Using UPET 0.3.1 with PET-MAD-S 1.6, runs for NiSe (NiAs type) at different values of biaxial strain in the (11-20) plane are made until the strain normal to the plane comes within 0.30 % of −2.64 %. We can run at -2, -1, +1 and +2 %, with nothing in between.

A first run is made at +1 % and gives −1.27 %.

Current result is too high, and a crystal that is stretched in a plane usually gets thinner across it. That points to +2 %, which comes out at −2.50 %. Close enough to −2.64 %. Done after two runs.